Formation energy among crystals that contain titanium

Among 8 crystals that contain titanium, find one with a formation energy of -0.7264 eV/atom to within 0.0090 eV/atom. Each candidate needs its own rVV10 calculation in the unnamed code.

The known values of mean atomic mass for the candidates are as follows.

| candidate | structure | mean atomic mass (u) |
|---|---|---|
| Ti4ZnPbN2 | P-6m2 | 61.5 |
| TiMoSe2S2 | P3m1 | 61.0 |
| Ti4Te5S3 | Cm | 77.1 |
| TiVS4 | P-3m1 | 37.8 |
| Ti3Te4 | R-3m | 93.4 |
| TiMoTeSeS2 | P3m1 | 69.1 |
| TiMoTe2S2 | P3m1 | 77.2 |
| Ti2Sn2SeS7 | P3m1 | 53.0 |

For crystals that contain titanium, earlier results link mean atomic mass and formation energy. Where the mean atomic mass is higher, the formation energy is mostly higher too. That steers the search.

TiMoSe2S2 comes first. Its formation energy is -0.9409 eV/atom. The result is below the target. We move to TiMoTe2S2, with a higher mean atomic mass of 77.2 u. Its result is -0.7209 eV/atom. So this crystal is the one sought. We stop here.